### Finding the biaxial strain in the (001) plane that gives BaSrHf2O6 (P4/mmm) a chosen in-plane stress

For BaSrHf2O6 (P4/mmm), we look for the biaxial strain in the (001) plane that gives an in-plane stress of -6.49 GPa (within 0.90 GPa). Calculations with PET-OMat-S+D3(BJ) in UPET 0.3.1 will tell us. The available settings are -2, -1, +1 and +2 %. No values in between can be computed here.

Run one, at +1 %, gives 3.63 GPa. We are too high at the moment. Recall that more stretching needs more tensile stress. This points us to -2 %, which gives -8.53 GPa. The runs at -2 % and +1 % sit on either side of the target. A setting between them is next: -1 %. It gives -4.02 GPa. No setting reaches the target. The target of -6.49 GPa lies between the results for -2 % and -1 %, which are neighbours, but neither is within the tolerance. The closest is -2 %, with -8.53 GPa. A straight line between the two results reaches the target at about -1.5 %.

All runs are collected in the following table. They appear in the order in which they were done.

| strain (%) | in-plane stress (GPa) |
|---|---|
| 1 | 3.63 |
| -2 | -8.53 |
| -1 | -4.02 |